For SrTe (rock salt), we search for the thickness of a film with (110) faces that gives an electron affinity of 2.334 eV, within 0.020 eV, using PBEsol as implemented in GPAW 26.7.0. We compute this quantity only at 4.7, 9.4, 14 and 18.7 Å.

A first calculation at 18.7 Å gives 2.789 eV.

The search starts at one end of the range, where the value turns out too high. The remaining settings all lie on one side, and the run with 9.4 Å returns 2.607 eV.

Moving further, to 4.7 Å, gives 2.339 eV, as the previous step went the right way but stopped short of the target.

We reach the target at 4.7 Å, where the calculation gives 2.339 eV.